**Band gap of AlInAsP (P3m1) as a function of biaxial strain in the (0001) plane**

A target band gap of 1.07 eV, with a tolerance of 0.01 eV, is set for AlInAsP (P3m1). The required biaxial strain in the (0001) plane is located by calculations with PBEsol in CP2K 2026.2. No settings other than -1.2, 0, +1.2 and +2.4 % can be used for runs.

A value of 1.13 eV results from the initial run at 0 %. The value exceeds the target. Since the direction is not known from a single run, a second run is made at -1.2 %, giving 1.16 eV. A linear estimate from the last two runs places the target at about +2.4 %. The run is made at +2.4 %, the nearest available setting, and gives 0.97 eV. The target is enclosed by the runs at 0 % and +2.4 %, so +1.2 % is calculated next and gives 1.07 eV. This is within the tolerance, and the search ends after four runs.